Which of 14 crystals of space group Cmcm has a volume per atom of 18.1 Å³, within 0.7 Å³? To find out, the volume per atom is calculated with PBE in the unnamed plane-wave code, one candidate at a time. The mean atomic masses of all candidates are known from the start:

| candidate | mean atomic mass (u) |
|---|---|
| ZnCu | 64.46 |
| Si3C | 24.07 |
| GaSi | 48.90 |
| TiSi2 | 34.68 |
| NaC3 | 14.76 |
| ZrSi2 | 49.13 |
| ZnW | 124.61 |
| HfSi2 | 78.22 |
| MgBeS3 | 25.90 |
| SrMo | 91.78 |
| HfSi3O2 | 49.12 |
| BaMo | 116.64 |
| SrO | 51.81 |
| GaAs | 72.32 |

Among crystals of space group Cmcm, a higher mean atomic mass has mostly gone with a larger volume per atom in earlier results, and the search uses this to pick candidates.

We begin with TiSi2. Its volume per atom comes out as 14.3 Å³. The result is too low. Aiming higher, we pick a candidate with a higher mean atomic mass, namely SrO with 51.81 u, and obtain 19.6 Å³. A straight line through the last two results puts the target at a mean atomic mass of about 46.96 u. Of the crystals left, GaSi comes nearest, at 48.90 u, and gives 17.8 Å³. After three runs, GaSi delivers 17.8 Å³, which meets the target of 18.1 Å³.